## Finding the right strain along [11-20] under uniaxial stress for a chosen uniaxial stress in MgZn2Cd3O6 (P31m)

We look for the strain along [11-20] under uniaxial stress that gives MgZn2Cd3O6 (P31m) a uniaxial stress of 0.736 GPa, within 0.080 GPa. Each run is a PBEsol calculation in the unnamed code. Runs were possible at a fixed set of settings only. These were -1, -0.5, +0.5 and +1 %.

The search begins at +0.5 %, with a result of 0.377 GPa.

The current value is too low. Here the physics helps, since more stretching needs more tensile stress. The next setting is therefore +1 %. It gives 0.762 GPa.

That meets the target of 0.736 GPa, so the search is over.

To hit 0.736 GPa exactly, the setting would be roughly +0.966 %, judging by interpolation between the runs.